Which of 10 crystals that contain yttrium has a mean nearest-neighbour distance of 1.7955 Å, within 0.0400 Å? Candidates are calculated one by one with LDA in CP2K. Available beforehand: mean atomic mass for every candidate.

| candidate | structure | mean atomic mass (u) |
|---|---|---|
| YAl2GaN4 | P3m1 | 34 |
| La2Y2Si3 | P-6m2 | 77 |
| YMgGaSnN4 | Pm | 45 |
| Y2Sc2AlInN6 | P2/m | 41 |
| YScV2O8 | I-4 | 30 |
| YAl2Ga2InN6 | C2 | 40 |
| YNiC2 | Amm2 | 43 |
| YN | P6_3/mmc | 51 |
| YScGa2N4 | Cm | 41 |
| Y5AsTe3Se3 | P3m1 | 95 |

Among crystals that contain yttrium, earlier results link a higher mean atomic mass to a larger mean nearest-neighbour distance in most cases. The search uses this to pick the next candidate. Starting point YAl2GaN4, result 1.9317 Å. This is too high, so a crystal with a lower mean atomic mass comes next: YScV2O8, whose mean atomic mass is 30 u. It gives 1.8045 Å. Result for YScV2O8, 1.8045 Å, satisfies the target of 1.7955 Å after two runs.